Using PET-MAD-S 1.6 in UPET, we calculate the density of 13 crystals that contain silicon one by one until one reaches 8.271 g/cm³ within 0.200 g/cm³. The mean atomic mass is available for all candidates:

| candidate | structure | mean atomic mass (u) |
|---|---|---|
| TaVSi2 | Cmmm | 72.0 |
| Si2GeSn | R3m | 61.9 |
| Si3GeC4 | P-43m | 25.6 |
| Ti2SiGe | C2/m | 49.1 |
| TiSi2 | Fddd | 34.7 |
| SiGe2 | C2/m | 57.8 |
| Si3GeO8 | Immm | 23.7 |
| CdCu2SiSe4 | I-4 | 72.9 |
| Hf2NbVSi4 | Pmmm | 76.6 |
| BaNaLi4Si2 | Pmm2 | 30.5 |
| Si2GeN4 | P2_1/m | 26.4 |
| Si5PbN8 | I-4 | 32.8 |
| Tl6SiGeF14 | Cmmm | 72.4 |

For crystals that contain silicon, earlier results link a higher mean atomic mass mostly to a higher density. The next candidate is chosen accordingly.

Si5PbN8 comes first and gives 5.108 g/cm³. This is too low, so next is a crystal with a higher mean atomic mass: TaVSi2, with 72.0 u. It gives 8.338 g/cm³. With the target, 8.271 g/cm³, met, this is the crystal sought. The search ends after two runs.